Which of 10 films that contain indium has a surface energy of 0.75 J/m², within 0.04 J/m²? We calculate the surface energy for one candidate at a time, using MACE-MPA-0+D3(BJ) in MACE. We already have the mean nearest-neighbour distance for each candidate from earlier calculations. Here they are.

| candidate | crystal structure | film | mean nearest-neighbour distance (Å) |
|---|---|---|---|
| AlInCu2O4(010) | C2/m | 7.6 Å | 1.883 |
| AlInCdO4(11-20) | R3m | 5.0 Å | 1.957 |
| TaInO4(001) | P2/c | 10.4 Å | 1.956 |
| YScInN3(11-20) | P3m1 | 10.0 Å | 2.193 |
| Ga4InP5(11-20) | R3m | 5.9 Å | 2.345 |
| InN(11-20) | wurtzite | 7.2 Å | 2.128 |
| GaInP2(11-20) | P3m1 | 8.0 Å | 2.389 |
| Ga2InN3(010) | Cm | 15.0 Å | 1.957 |
| In2AsP(11-20) | R3m | 8.6 Å | 2.555 |
| InCuSeS(010) | Cc | 4.1 Å | 2.343 |

Earlier results for films that contain indium show a trend. Those with a larger mean nearest-neighbour distance mostly have a lower surface energy. I used this to choose the next candidate. The first candidate is YScInN3(11-20). Its surface energy comes out as 2.21 J/m². This is too high. So we pick a crystal with a larger mean nearest-neighbour distance: In2AsP(11-20), with 2.555 Å. It gives 0.69 J/m². This is too low. So we pick a crystal with a smaller mean nearest-neighbour distance: GaInP2(11-20), with 2.389 Å. It gives 0.75 J/m². This is within the tolerance. So this crystal is the one, found after three runs.